Among 8 films that contain aluminium, one with an electron affinity of 4.2 eV, within 0.1 eV, is sought. Calculations use PW91 in VASP 6.6.1, one candidate per run. The crystal structures were relaxed beforehand with a different method, PBE.

Band gap for each candidate, from earlier calculations:

| candidate | crystal structure | film | band gap (eV) |
|---|---|---|---|
| Ga3AlAs4(010) | Cm | 10.2 Å | 0.8 |
| Al2O3(001) | C2/m | 22.0 Å | 2.8 |
| GaAlAs2(100) | Pmn2_1 | 8.1 Å | 1.5 |
| Al3SbAs2(010) | Imm2 | 12.5 Å | 0.6 |
| Sc5AlN6(100) | C2/m | 6.7 Å | 0.5 |
| LiAlO2(11-20) | R-3m | 12.7 Å | 3.6 |
| AlN(10-10) | wurtzite | 8.1 Å | 2.5 |
| LaAlO3(100) | I4/mcm | 10.8 Å | 3.8 |

The choice of candidate follows a trend seen in earlier results for films that contain aluminium. There, a larger band gap mostly comes with a smaller electron affinity. Candidate 1: GaAlAs2(100). Result: 3.9 eV. To raise the value, a crystal with a smaller band gap is taken: Ga3AlAs4(010), at 0.8 eV. Its result is 4.2 eV. This is the crystal sought, and the search ends.